Among 9 crystals of four elements, which one has a maximum atomic spin moment of 3.73 μB, within 0.10 μB? We calculate the maximum atomic spin moment one candidate at a time with LDA in CP2K 2026.2. The crystal structures were relaxed beforehand with PBEsol, and these calculations start from those structures. Each candidate's density of states near the Fermi level is already known from earlier calculations, and the table below lists them:

| candidate | DOS within 0.2 eV of the Fermi level (states/eV per atom) |
|---|---|
| KVCuN2 (P-4m2) | 0.468 |
| MnCo3Si3Pb (R3) | 0.622 |
| MnGaCu2Se4 (I-4) | 0.313 |
| MnCrAsP (P3m1) | 0.770 |
| Cr3Fe3Ni2C2 (P-4m2) | 1.678 |
| ZrCrCN (P3m1) | 0.934 |
| Ti2CrCN2 (P-3m1) | 0.303 |
| La2CoP2Se (P-6m2) | 1.015 |
| La2TiFeO6 (R-3) | 0.342 |

Earlier results for crystals of four elements show that a higher density of states near the Fermi level mostly goes with a smaller maximum atomic spin moment, and we use that to pick the next candidate.

Our first pick is MnCrAsP. It comes out at 2.47 μB. Since that is too low, La2TiFeO6, with a lower density of states near the Fermi level of 0.342 states/eV per atom, is next. Result: 3.69 μB. That settles it: this crystal is the one we were looking for.